The question here is the biaxial strain in the (001) plane at which Ni5Pd3 (I4/mmm) attains an in-plane stress of -2.2 GPa, within 0.2 GPa, and it is answered by calculations with MACE-MPA-0 in MACE 0.3.16. Runs could be performed at -1, -0.5, +0.5 and +1 % and at no other settings.

Starting at -0.5 %, the value obtained is -1.0 GPa.

The value so far was too high. Since more stretching needs more tensile stress, the next run moved to -1 %, which gave -2.1 GPa. The result falls within the tolerance, which concluded the search.